For Ge2N2O (Cmc2_1), the strain along [010] under uniaxial stress is sought at which the volume per atom equals 13.520 Å³ to within 0.020 Å³. Each run uses PET-MAD-S 1.6 in UPET. The available settings are limited to -2, -1, 0, +1 and +2 %.

At 0 %, the first run yields 13.754 Å³.

So far the value is too high. The next setting, -2 %, is chosen on the side indicated by the fact that stretching a crystal usually gives it more volume, and it gives 13.533 Å³. This meets the target of 13.520 Å³ within the tolerance, and no further runs are needed.